The task is to identify which of 12 films that contain aluminium has a band gap of 3.75 eV within 0.10 eV. Candidates are calculated one after another with r2SCAN, using the unnamed code.

The candidates are listed below together with their mean nearest-neighbour distance, taken from earlier calculations.

```
candidate	crystal structure	film	mean nearest-neighbour distance (Å)
AlGaBAs3(11-20)	P3m1	3.8 Å	2.1879
Al2O3(11-20)	R-3c	4.8 Å	1.7994
AlInCu2O4(10-10)	P-3m1	5.3 Å	1.8663
Al2RhRu(110)	P4/mmm	6.3 Å	2.5479
MgAlInO4(11-20)	R3m	6.6 Å	1.9012
Ti2AlGa(110)	Pmmm	4.6 Å	2.7511
Al4GaP5(100)	Imm2	5.8 Å	2.3354
Ti4AlRu5(101)	P4/mmm	6.0 Å	2.4368
AlGa2P3(010)	–	12 Å, P at the surface	2.3429
Sc3AlN4(010)	C2/m	7.8 Å	2.0355
Al5As3P2(11-20)	R3m	4.0 Å	2.3373
TaAlCu2(110)	P4/mmm	4.0 Å	2.5281
```

Among films that contain aluminium, earlier results indicate that the band gap is mostly smaller where the mean nearest-neighbour distance is larger. This trend was used in selecting candidates.

For Sc3AlN4(010), the first candidate, the band gap is calculated to be 0.94 eV. With the result below the target, Al2O3(11-20) is selected next for its smaller mean nearest-neighbour distance of 1.7994 Å. This yields 3.70 eV. This crystal is thus the one sought, and no further candidates were calculated. In total, two runs were made.